Matching the in-plane stress of SiC (P6_3mc) to a target through the biaxial strain in the (10-10) plane

Question: which biaxial strain in the (10-10) plane gives SiC (P6_3mc) an in-plane stress of -4.4 GPa, to within 0.6 GPa? Runs with the unnamed code at the r2SCAN+D4 level settle it. The possible settings are -1, -0.5, +0.5 and +1 %, and no others.

Starting at -1 %, we obtain -6.0 GPa. The value so far is too low. Since more stretching needs more tensile stress, the next setting is -0.5 %, which gives -3.0 GPa. The search ends without a match. The target, -4.4 GPa, lies between the results for the neighbouring settings -1 % and -0.5 %, yet both miss it by more than the tolerance. -0.5 % comes closest, at -3.0 GPa. Linear interpolation puts the target near -0.73 %.